## Finding the share of P replaced by As that gives MoP (WC type) its target lattice parameter c

We want the share of P replaced by As at which the lattice parameter c of MoP (WC type) comes to 3.2221 Å, give or take 0.0070 Å. Calculations with PBEsol in the unnamed code should tell us. We can run the calculations at 0, 33.3, 66.7, 83.3 and 100 % and at no other settings.

Starting point: 0 %, which gives 3.1717 Å. The starting run used an end-of-range setting, and the result undershot. Only one side is left to try, so 66.7 % comes next, with a result of 3.2684 Å.

From the last two runs, a linear estimate lands at about 35 %. The closest setting we can use is 33.3 %. Result: 3.2188 Å. That result is within the tolerance, which wraps up the search after three runs.